Finding the strain along [100] under uniaxial stress that gives Si7Sn (Cm) a target minimum direct gap

Goal of this workflow: a minimum direct gap of 0.54 eV (within 0.01 eV) for Si7Sn (Cm), reached by adjusting the strain along [100] under uniaxial stress. Each run is an r2SCAN calculation in GPAW. You can choose from 0, +1.5, +3 and +4.5 %. Other settings cannot be run.

The first run, at +4.5 %, gives 0.36 eV. With the first run at the end of the range already too low, every remaining candidate lies on one side. The workflow picks +3 % and obtains 0.47 eV. Going by a straight line through the two latest results, the target should be at roughly +2.0 %. So we take +1.5 %, the nearest available, and obtain 0.53 eV. Since the value is within the tolerance, the workflow stops at this point.